## Searching crystals that contain tin for a crystal with a given band gap

The search covers 11 crystals that contain tin and stops at one whose band gap is 1.821 eV, within 0.100 eV. Calculations use MS2 in GPAW 26.7.0, one candidate per run. The crystal structures were relaxed beforehand with a different method, PBEsol. Each candidate's mean atomic mass is available in advance and appears in the table below.

```
candidate              mean atomic mass (u)
K2SnCl6 (Fm-3m)                       45.51
KSnO3 (P4mm)                          41.16
ScInSiSnO7 (P1)                       38.05
Si6Ge5Sn (P3m1)                       54.20
GeSnO4 (I4_1md)                       42.56
SiGeSn2O8 (P2/m)                      38.84
Cu2ZnSnSe4 (I-4)                      78.38
Cu2ZnSnS4 (I-4)                       54.93
TiSiSn2O8 (P-1)                       36.78
TiNiSn (half-Heusler)                 75.09
GeSn4C3 (Amm2)                        72.94
```

Among crystals that contain tin, a higher mean atomic mass mostly goes with a smaller band gap, according to earlier results. This guides the choice of candidates. First calculated is GeSnO4. Its band gap comes out as 1.421 eV. The result is too low, so the next candidate has a lower mean atomic mass: TiSiSn2O8, with 36.78 u. It gives 2.421 eV. Drawing a straight line through the last two results places the target near a mean atomic mass of 40.25 u. Next is KSnO3 (41.16 u), which gives 0.000 eV. From the last two results, a linear estimate puts the target at about 37.87 u in mean atomic mass. Among those left, ScInSiSnO7 is nearest at 38.05 u, and its result is 3.188 eV. The last two results define a straight line that meets the target at a mean atomic mass of about 39.38 u. The nearest remaining candidate, SiGeSn2O8 at 38.84 u, yields 1.862 eV. This crystal is the one that was looked for, and the search ends after five runs.